# Finding the volume per atom that gives PbO2 (fluorite) the wanted pressure

The goal is a pressure of -4.6 GPa for PbO2 (fluorite), within 1.0 GPa. We change the volume per atom and calculate the pressure with PBEsol, using the unnamed code. Pick the setting from this list: 11.316, 11.851, 12.522, 12.607, 12.734, 12.749, 12.985, 13.868 and 14.331 Å³. Other values cannot be run.

The search starts at 11.316 Å³, with a result of 21.5 GPa.
The current value is too high. Because a smaller volume means a higher pressure, the next setting is 11.851 Å³. This run gives 11.0 GPa.
We draw a straight line through the last two results. It meets the target at about 12.646 Å³. We run at 12.607 Å³, the closest setting we have, and get 0.0 GPa.
A straight line through the last two runs reaches the target at about 12.923 Å³. The nearest available setting is 12.985 Å³. It gives -4.2 GPa.
This lies within the tolerance. The search took four runs.